Progress report: biaxial strain in the (001) plane and the density of GaInTe2 (I222)

My target is a density of 6.56 g/cm³ for GaInTe2 (I222), with a tolerance of 0.01 g/cm³. I vary the biaxial strain in the (001) plane and calculate each setting with PBEsol in GPAW 26.7.0. I have set up calculations at -1.2, 0, +1.2 and +2.4 % only. Settings between these values are not possible.

My first calculation was at 0 %. The result is 6.47 g/cm³. The value so far was too low. Since stretching a crystal usually lowers its density, I moved to -1.2 %, on the side this points to, and obtained 6.57 g/cm³. This result lies within the tolerance, and I ended the search at this point.